Among 12 crystals of three elements, the one with an elastic constant C11 of 193.8 GPa, within 9.0 GPa, is sought. The elastic constant C11 is calculated for one candidate at a time, with SevenNet-0 in SevenNet 0.13.0. Earlier work provides mean nearest-neighbour distance for each candidate, as listed in the following table.

\begin{tabular}{lr}
\hline
candidate & mean nearest-neighbour distance (Å) \\
\hline
CsSrH3 (cubic perovskite) & 2.66 \\
TaSi7C8 (R3m) & 1.90 \\
VGaO3 (R-3) & 1.95 \\
Pb2TeO (R-3m) & 2.87 \\
Ge5SnPb4 (I-4m2) & 2.77 \\
FeAuSe2 (R3m) & 2.40 \\
Hf2AlN (R-3m) & 2.42 \\
MgHgO2 (R-3m) & 2.05 \\
Hf3Ge3N8 (R3) & 1.91 \\
MgCuO2 (P3m1) & 1.97 \\
MgCuO2 (P-6m2) & 2.05 \\
AlCoNi (P3m1) & 2.45 \\
\hline
\end{tabular}

Earlier results are available for crystals of three elements. They show that those with a larger mean nearest-neighbour distance mostly have a lower elastic constant C11, and the candidates are chosen accordingly.

The search begins with FeAuSe2. It gives 48.8 GPa.

This is too low. So a crystal with a smaller mean nearest-neighbour distance is taken next: Hf3Ge3N8, with 1.91 Å. It gives 198.7 GPa.

This crystal meets the requirement. The search is finished after two runs.